## Screening crystals of space group P3m1 by Debye temperature

Using SevenNet-l3i5+D3(BJ) in SevenNet, we work through 9 crystals of space group P3m1, one at a time, in search of a Debye temperature of 291.97 K within 8.00 K. The following table shows the mean nearest-neighbour distance of each candidate, taken from earlier calculations.

| candidate | mean nearest-neighbour distance (Å) |
|---|---|
| GaAlAs2 | 2.45 |
| GaAlP2 | 2.35 |
| CaLiGaAs2 | 2.56 |
| CdHgS2 | 2.55 |
| GaInAs2 | 2.52 |
| GaInN2 | 2.00 |
| AlIn2As3 | 2.55 |
| AlCuNCl | 2.01 |
| HfSiC2 | 1.95 |

Among crystals of space group P3m1, a larger mean nearest-neighbour distance mostly goes with a lower Debye temperature, according to earlier results. The search uses this to pick the next candidate.

We calculate AlIn2As3 first and obtain 243.37 K. We continue with GaAlP2, whose mean nearest-neighbour distance is smaller at 2.35 Å, because the last result is too low. This yields 430.62 K. A linear estimate from the last two results places the target near a mean nearest-neighbour distance of 2.50 Å. The nearest remaining candidate is GaInAs2 (2.52 Å), which yields 239.81 K. A straight line through the last two results puts the target at a mean nearest-neighbour distance of about 2.47 Å. Of the remaining candidates, GaAlAs2 comes closest, with 2.45 Å, and gives 292.16 K. The value lies within the tolerance, so this is the crystal in question and no further candidates need checking.